The question: at which strain along [010] under uniaxial stress does the uniaxial stress of ZrTiO4 (Pmma) reach -1.756 GPa, within 0.300 GPa? We answer it with PET-MAD-S 1.6+D3(BJ) calculations in UPET 0.3.1. Runs are possible only at -1.5, -0.75, +0.75 and +1.5 %.

The first run is at -1.5 %. It gives -3.675 GPa.

We try -0.75 % next, because the value is too low and more stretching needs more tensile stress. The run gives -1.917 GPa. This is within the tolerance. The search ends after two runs.